Out of 9 crystals of space group I-4m2, one with a minimum direct gap of 0.8 eV is wanted, within 0.1 eV. The minimum direct gap of each candidate is calculated separately, with HSEsol in VASP. Before these calculations, the structures were relaxed with PBEsol.

For each candidate, the mean atomic mass is already known and is given in the following table.

```
candidate	mean atomic mass (u)
Mg3SeS2	36.0
ScGeSe2I	80.5
ScSnSe2I	89.7
SnBN2Cl	38.6
YSc2InN4	43.7
ScPbSe2I	107.4
ZrHf2SiO8	50.4
Hf2SiPbO8	60.0
Si3GeSn2	65.7
```

The selection is guided by a trend seen in earlier results for crystals of space group I-4m2: a higher mean atomic mass mostly comes with a smaller minimum direct gap. We start with SnBN2Cl, which gives 2.5 eV. That is too high. A candidate with a higher mean atomic mass is needed, so Si3GeSn2 (65.7 u) comes next and gives 0.8 eV. With 0.8 eV, Si3GeSn2 meets the target of 0.8 eV. This took two runs.